Which of 10 crystals of space group P4/mmm that contain palladium has a degree of spin polarisation near the Fermi level of 60 %, to within 2 %? We calculate the degree of spin polarisation near the Fermi level for one candidate at a time, using LDA in Quantum ESPRESSO 7.5. The crystal structures used here had already been relaxed with PBEsol, which is a different method. The table below lists the mean atomic mass of each candidate, which is already known.

```
candidate    mean atomic mass (u)
TiFePd6                      92.8
FePdPt2                     138.1
MnFePd6                      93.7
Co3Pd                        70.8
FePd                         81.1
Fe5Co2PdPt2                  89.4
Fe2CoPd                      69.3
Fe6NiPd                      62.5
NiPd                         82.6
CoPd                         82.7
```

Earlier results for crystals of space group P4/mmm that contain palladium show that those with a higher mean atomic mass mostly have a lower degree of spin polarisation near the Fermi level. We use this to guide our choice.

Our first calculation is for MnFePd6, and it gives 5 %. That falls short of the target, so we choose a candidate with a lower mean atomic mass, namely Fe6NiPd at 62.5 u. The calculation gives 60 %. This lies within the tolerance, so we have found our crystal after two runs.